**Search for a target volume per atom among crystals that contain tin**

Calculations with PBE in GPAW 26.7.0, carried out for one candidate at a time, are used to find which of 13 crystals that contain tin has a volume per atom of 15.864 Å³ within 1.000 Å³. The mean atomic mass of each candidate is already known and is listed below.

| candidate | structure | mean atomic mass (u) |
|---|---|---|
| Sn6SeS5 | P-3m1 | 79.29 |
| In3Sn2 | C2/m | 116.38 |
| ZnSnO2 | P-4m2 | 54.02 |
| MgZnSn2O6 | R3 | 42.31 |
| CuAuSn2 | P3m1 | 124.48 |
| BaTiSnPbO6 | F-43m | 60.71 |
| Cu3AuSn4 | P-3m1 | 107.81 |
| K2SnI3Br3 | Fmm2 | 90.81 |
| ZrHf2SnO8 | I-42m | 57.91 |
| Cs2Sn2Br3Cl3 | P-4m2 | 84.93 |
| NaSnSb | P6_3mc | 87.82 |
| Sn2SeS | Pmn2_1 | 87.11 |
| ZrTiSn2O6 | Pmm2 | 47.25 |

The choice of candidates rests on a trend seen in earlier results for crystals that contain tin, where a higher mean atomic mass mostly comes with a larger volume per atom.

1. The first candidate is K2SnI3Br3, with a volume per atom of 40.519 Å³.
2. Since the result is too high, MgZnSn2O6 is chosen next for its lower mean atomic mass (42.31 u). Its calculation yields 11.750 Å³.
3. The last two results, taken on a straight line, point to a mean atomic mass of about 49.25 u. The closest remaining crystal, ZrTiSn2O6 with 47.25 u, gives 14.359 Å³.
4. Joining the two latest results by a straight line gives a mean atomic mass of roughly 50.10 u for the target. Among those left, ZnSnO2 (54.02 u) is nearest, and its result is 15.689 Å³.

The result matches the target of 15.864 Å³ within the tolerance, so this is the crystal that was looked for.